The question here is simple: which strain along [0001] under uniaxial stress gives La2SO2 (P-3m1) a volume per atom of 19.081 Å³, to within 0.020 Å³? We answer it step by step with PBEsol calculations in VASP. We are limited to a fixed set of settings here, namely -2.4, -1.2, 0, +1.2 and +2.4 %, so no other values can be chosen.

The first run, at 0 %, gives 19.192 Å³. With the value currently too high, we can use the fact that stretching a crystal usually gives it more volume. This points us to -2.4 %, which gives 19.004 Å³. A linear estimate from the last two runs points to about -1.4 %. The nearest setting we can use is -1.2 %, and it gives 19.095 Å³. That meets the target: at -1.2 % the value is 19.095 Å³.

The table below lists every run described above, in the order in which they were carried out.

| strain (%) | volume per atom (Å³) |
|---|---|
| 0 | 19.192 |
| -2.4 | 19.004 |
| -1.2 | 19.095 |